Dependence of the transverse strain of MnH4Cl2O2 (C2/m) on strain along [001] under uniaxial stress, with a search for a set value

Calculations with PBEsol in VASP 6.6.1 serve to establish the strain along [001] under uniaxial stress at which MnH4Cl2O2 (C2/m) attains a transverse strain of -1.00 %, within 0.09 %. The available runs are restricted to the settings -3, -1.5, +1.5 and +3 %.

At +1.5 %, the first run yields -0.61 %. It is known that a crystal that is stretched in one direction usually shrinks across it. With the present value too high, the appropriate next setting is +3 %, and it gives -1.05 %. The value is within the tolerance of the target, so the search stops here, after two runs in total. From interpolation between the runs, exactly -1.00 % corresponds to a setting of about +2.83 %.